Among 11 crystals that contain sulfur, the aim is a minimum direct gap of 3.337 eV within 0.100 eV. Candidates are calculated one after another with HSE03 in VASP. Before these calculations, all structures had been relaxed with LDA.

The following table lists the known mean atomic mass of every candidate.

<table>
<tr><th>candidate</th><th>structure</th><th>mean atomic mass (u)</th></tr>
<tr><td>MgS</td><td>wurtzite</td><td>28</td></tr>
<tr><td>BiSb3Te4S2</td><td>Cm</td><td>115</td></tr>
<tr><td>CdS</td><td>wurtzite</td><td>72</td></tr>
<tr><td>HgPbTeS</td><td>R3m</td><td>142</td></tr>
<tr><td>BiPS4</td><td>I-4</td><td>61</td></tr>
<tr><td>La2S3</td><td>Pnma</td><td>75</td></tr>
<tr><td>ScPS4</td><td>I-4</td><td>34</td></tr>
<tr><td>ZnS</td><td>wurtzite</td><td>49</td></tr>
<tr><td>HgS</td><td>wurtzite</td><td>116</td></tr>
<tr><td>InPS4</td><td>I-4</td><td>46</td></tr>
<tr><td>Lu2ScGaS6</td><td>P-6m2</td><td>66</td></tr>
</table>

For crystals that contain sulfur, earlier results point to a trend: a higher mean atomic mass mostly comes with a smaller minimum direct gap. The choice of candidates follows it.

The first candidate is BiPS4, with a minimum direct gap of 1.706 eV. For MgS, chosen for its lower mean atomic mass of 28 u after a result that was too low, the calculation gives 4.473 eV. The last two results, joined by a straight line, point to a mean atomic mass of about 42 u. Taking InPS4 (46 u), the closest remaining, gives 3.403 eV. With this crystal found, the search is complete after three runs.